The target is a mean nearest-neighbour distance of 2.6473 Å, within 0.0100 Å. The candidates are 15 crystals of space group P3m1. They are calculated one after the other with PBE+D3(BJ) in the unnamed code.

Each candidate's mean atomic mass is already available. The table shows it:

\begin{tabular}{lr}
\hline
candidate & mean atomic mass (u) \\
\hline
Al6Ga2Te2Se3S3 & 55.60 \\
Mo4Se3S5 & 65.08 \\
Al2SbAs & 62.66 \\
Ti2Te3Se & 92.92 \\
SiGePb2N4 & 71.39 \\
TaReTeS3 & 98.49 \\
Zr2TeSeS2 & 75.52 \\
HfTeS & 112.72 \\
AlGa3In4Se6S2 & 77.09 \\
Mo2SeS3 & 61.18 \\
V2W2Se7S & 87.87 \\
NaIn2CuI8 & 110.95 \\
InAuS2 & 93.98 \\
Al4TeSeS2 & 47.33 \\
TiNb2SnS8 & 50.74 \\
\hline
\end{tabular}

Earlier results for crystals of space group P3m1 show that a higher mean atomic mass mostly goes with a larger mean nearest-neighbour distance. This guides the choice among these candidates.

We start with Al4TeSeS2, which gives 2.4386 Å. The value falls short. A higher mean atomic mass should help, so Mo4Se3S5 (65.08 u) is next. It gives 2.4429 Å. The result is below the target, so we pick a crystal with a higher mean atomic mass. This is V2W2Se7S, with 87.87 u. It yields 2.4835 Å. This is too low. The next candidate should have a higher mean atomic mass. TaReTeS3, at 98.49 u, gives 2.4794 Å. The result for TaReTeS3 moved away from the target, against the rule of thumb. So the mean atomic mass is not all that counts. The search continues. Since the result is too low, the next choice is HfTeS, with a higher mean atomic mass of 112.72 u. The calculation gives 2.6506 Å. This is within the tolerance. The search is complete.